Which biaxial strain in the (111) plane brings the minimum optical phonon frequency of Ba2HfTiO6 (Fm-3m) to 115.78 cm⁻¹, within 0.50 cm⁻¹, can be answered with PBEsol calculations in VASP, and that is what was done here. We can run the calculation at 0, +0.5, +1 and +1.5 % and at no other setting.

At +1.5 %, the first result is 109.09 cm⁻¹. The first run used the setting at the very end of the range, and its result was too low, so the search continued with the settings on the only side left, beginning with +1 %. It gave 112.58 cm⁻¹. A straight line through the last two runs reaches the target at about +0.54 %. The nearest available setting is +0.5 %, which gives 115.96 cm⁻¹. This is close enough to the target of 115.78 cm⁻¹, and the search ends after three runs.